The aim is to find the biaxial strain in the (001) plane at which Sc4InB2N7 (Cm) has a strain normal to the plane of -0.694 %, to within 0.090 %. Calculations were performed with PBE using VASP. Results exist for the settings -1, -0.5, +0.5 and +1 % only. Intermediate settings were not computed.

A first calculation at -1 % gives 0.872 %. As a crystal that is stretched in a plane usually gets thinner across it, and the value obtained so far was too high, the search continued with +0.5 %. The result was -0.439 %. On a straight line through the last two results, the target lies at approximately +0.79 %. At +1 %, the closest available setting, the value is -0.894 %. Between the adjacent settings +0.5 % and +1 % the result passes -0.694 %, but neither setting gives a value within the tolerance. The best available is +1 %, which gives -0.894 %. Interpolating linearly between the two suggests that the target would be reached near +0.78 %.

All of the runs described in this section appear in the table below, ordered as they were performed.

```json
[
  {"strain (%)": -1, "normal strain (%)": 0.872},
  {"strain (%)": 0.5, "normal strain (%)": -0.439},
  {"strain (%)": 1, "normal strain (%)": -0.894}
]
```